### Finding a suitable formation energy among crystals of space group Pm

The task is to find, among 16 crystals of space group Pm, a crystal whose formation energy is -1.056 eV/atom, to within 0.080 eV/atom. Each candidate is calculated in turn with PBE in VASP.

The table below lists the mean nearest-neighbour distance of each candidate, taken from earlier calculations.

| candidate | mean nearest-neighbour distance (Å) |
|---|---|
| AlGaBi4Sb6 | 2.87 |
| AlIn3As3P | 2.54 |
| BaSrVSbO6 | 2.01 |
| AlGa5As5P | 2.45 |
| Mg3In3Si2 | 2.78 |
| Hf2TiMoSi4 | 2.52 |
| Y2AlGaN4 | 2.02 |
| TaSbO5 | 1.94 |
| MgGeO2 | 1.96 |
| Pd3PtSi3Ge | 2.46 |
| AlGa5SbAs5 | 2.50 |
| Pd4Pt2SiGe2 | 2.50 |
| Hf3Ta5Si8 | 2.53 |
| Mg4Te2SeS | 2.59 |
| Al12SbAs9P2 | 2.45 |
| Hf3Ti5Si8 | 2.52 |

The choice is guided by earlier results for crystals of space group Pm. In these, a larger mean nearest-neighbour distance mostly comes with a higher formation energy. The first candidate is TaSbO5, with a formation energy of -2.027 eV/atom. Below the target: a larger mean nearest-neighbour distance is needed, and AlGa5As5P, at 2.45 Å, gives -0.382 eV/atom. Too high. Y2AlGaN4, with a smaller mean nearest-neighbour distance of 2.02 Å, comes next. It yields -1.085 eV/atom. This crystal therefore meets the target, and the search stops after three runs.